The question is which pressure gives YAgSeO (R3m) a density of 7.551 g/cm³, to within 0.050 g/cm³, and it is answered by PBEsol calculations in VASP. Calculations are available only at 0, 4, 8, 12 and 16 GPa, so the answer has to be chosen from among these settings.

We begin at 0 GPa and obtain 6.687 g/cm³. We know that pressure raises the density. With the value so far too low, this tells us to continue with 4 GPa, and that run yields 7.029 g/cm³. We are closer but not yet there, so the next run goes further, to 8 GPa, and gives 7.302 g/cm³. Drawing a straight line through the last two results, we expect the target near 11.6 GPa. We therefore run at 12 GPa, the closest available setting, and obtain 7.540 g/cm³. That is close enough to the target, and the search is complete after four runs.